The question is which of 8 point defects in crystals that contain vanadium has a maximum gap near the Fermi level of 0.44 eV, within 0.06 eV. The maximum gap near the Fermi level is calculated for one candidate at a time with PBEsol in VASP.

The table below lists the distance to the site's neighbours for each candidate, taken from earlier calculations.

```
candidate  crystal structure                      defect  mean distance to neighbours (Å)
VAg3Se3S                 R3m   P-doped, cell of 32 atoms                           2.3556
Mg2VBr6                P-31m                    16.7% Se                           2.5225
VFeBi           half-Heusler  Ta-doped, cell of 24 atoms                           2.5622
LiVF3                    R3c                      25% Ti                           2.0906
Li2VCuS4               P-42m  Mo-doped, cell of 32 atoms                           2.2420
VTl3S4                 I-43m   N-doped, cell of 32 atoms                           1.6532
NbVO5                   Pnma  Sn-doped, cell of 28 atoms                           1.9132
Sr3V2O8                 R-3m   S-doped, cell of 52 atoms                           2.1385
```

Earlier results for point defects in crystals that contain vanadium show that those with a larger distance to the site's neighbours mostly have a smaller maximum gap near the Fermi level, and this guides the choice. A first calculation, for LiVF3 with 25% Ti, yields a maximum gap near the Fermi level of 0.60 eV. Too high. Next comes S-doped Sr3V2O8, whose distance to the site's neighbours is larger, at 2.1385 Å, and its result is 2.99 eV. This does not follow the rule of thumb: S-doped Sr3V2O8 lies further from the target than before, so more than the distance to the site's neighbours is involved. The search continues. With the result too high, Ta-doped VFeBi is chosen for its larger distance to the site's neighbours of 2.5622 Å. It yields 0.29 eV. According to a straight line through the last two points, a distance to the site's neighbours of about 2.5387 Å should meet the target. The closest remaining choice, Mg2VBr6 with 16.7% Se at 2.5225 Å, gives 0.46 eV. Thus the crystal being looked for is found after four runs.